Among 14 sheets that contain selenium, a crystal with an electron affinity of 4.98 eV is sought, within a tolerance of 0.07 eV. Each candidate is calculated in turn, with r2SCAN+rVV10 in VASP 6.6.1. The table below lists the band gap of the candidates, taken from previous calculations.

| candidate | form | band gap (eV) |
|---|---|---|
| PtSnSe2S2 | 3 layers | 1.2 |
| VCrP2Se8 | 2 layers | 0.3 |
| Sc2Ge2Se5 | single layer | 1.1 |
| SnSe2 | 4 layers | 1.0 |
| Sn3Se3S | 2 layers | 0.3 |
| MoSe2 | 3 layers | 1.2 |
| WMoSe4 | single layer | 1.6 |
| GeSn2Se6 | 2 layers | 0.7 |
| Ge4TeSe3 | 2 layers | 1.2 |
| GeSe | 2 layers | 1.4 |
| Al2SeS | single layer | 2.3 |
| ZrHfSn2Se8 | single layer | 0.9 |
| PbSe | 3 layers | 1.3 |
| AgBiP2Se6 | 2 layers | 1.8 |

For sheets that contain selenium, previous results indicate that the electron affinity is mostly smaller when the band gap is larger. This is used to order the candidates.

First, MoSe2 was calculated, giving 4.10 eV. As the value is too low, the search moved to a smaller band gap, choosing GeSn2Se6 (0.7 eV). The calculation gave 5.49 eV. A linear estimate from the last two results placed the target at a band gap of about 0.9 eV. The nearest candidate left was ZrHfSn2Se8 (0.9 eV), which gave 5.25 eV. Drawing a straight line through the previous two results pointed to a band gap of about 1.1 eV. Among those left, Sc2Ge2Se5 (1.1 eV) was closest. Its result was 4.93 eV. This identifies the crystal in question, and no further candidates were examined.